Which of these 10 crystals that contain sulfur has a median optical transition energy of 5.036 eV, give or take 0.090 eV? We go through them one by one, computing the median optical transition energy with PBEsol in VASP.

Each candidate's band gap is already known from earlier calculations, and the table below lists them:

```json
[
  {"candidate": "AlCuS2 (I-42d)", "band gap (eV)": 1.76},
  {"candidate": "Mg2InAgS4 (I-42m)", "band gap (eV)": 1.63},
  {"candidate": "ScAgS2 (I-42d)", "band gap (eV)": 1.63},
  {"candidate": "Mg3ZnSe2S2 (Cmm2)", "band gap (eV)": 2.29},
  {"candidate": "Mg3ZnS4 (P-43m)", "band gap (eV)": 2.86},
  {"candidate": "GaInCu2S4 (I-42m)", "band gap (eV)": 0.26},
  {"candidate": "CaAgAuSiS4 (C2)", "band gap (eV)": 0.52},
  {"candidate": "CaAu2SiS4 (I222)", "band gap (eV)": 0.91},
  {"candidate": "LaSO (Cmce)", "band gap (eV)": 1.37},
  {"candidate": "BeS (P4_2/mnm)", "band gap (eV)": 3.11}
]
```

For crystals that contain sulfur, earlier results show that the band gap and the median optical transition energy mostly rise together, with a larger band gap going along with a higher median optical transition energy, and that guides the search. We start with Mg2InAgS4, and its median optical transition energy comes out as 5.943 eV. The value lies above the target. A crystal with a smaller band gap should help, so CaAu2SiS4 (0.91 eV) is next, giving 5.133 eV. Drawing a straight line through the last two points, the target should sit near a band gap of 0.82 eV. The closest remaining candidate is CaAgAuSiS4, at 0.52 eV, which gives 5.093 eV. This is the one we wanted, and the search ends after three runs.